For ZrHfS4 (P-3m1), which share of Zr replaced by Ti brings the mean nearest-neighbour distance to 2.5497 Å, within 0.0030 Å? We calculate it with PBE+D3(BJ), using the unnamed code. The settings we can actually compute are 0, 25, 50, 75 and 100 %, and no others.

At 25 % the result is 2.5142 Å. This is below the target, and one run is not enough to know which way to move. At 75 % the result is 2.4884 Å.

Wrong direction. We switch to 0 % on the other side and get 2.5492 Å. This is close enough to 2.5497 Å, within the tolerance. The search ends after three runs.